The aim was to find the biaxial strain in the (001) plane at which the density of TiCoAuMo (P4mm) reached 10.964 g/cm³, within 0.010 g/cm³. This was determined by calculations with PBE in CP2K. At no setting other than -1.6, 0, +0.8 and +1.6 % was a run possible.

The search began at +1.6 %, where the calculation gave 10.880 g/cm³. It was known that stretching a crystal usually lowers its density. As the value was too low, +0.8 % was chosen next, and it gave 10.960 g/cm³. This lay within the tolerance, and no further settings were tried.